For MgZn2TeSe2 (Cmc2_1), the question is which share of Zn replaced by Cd brings the lattice parameter a to 4.290 Å, within 0.010 Å. Runs with LDA in SIESTA settle it. Calculations are available only at the following settings: 0, 25, 50, 75 and 100 %.

At 0 %, the starting point, the result is 4.133 Å. The first run used a setting at one end of the available range, and its value came out too low. Only the settings on one side of it therefore remain, and the next is 25 %, which gives 4.164 Å. Continuing in the same direction to 75 %, since the last step fell short, we find 4.283 Å. The target of 4.290 Å is thus met within the tolerance, and the search ends.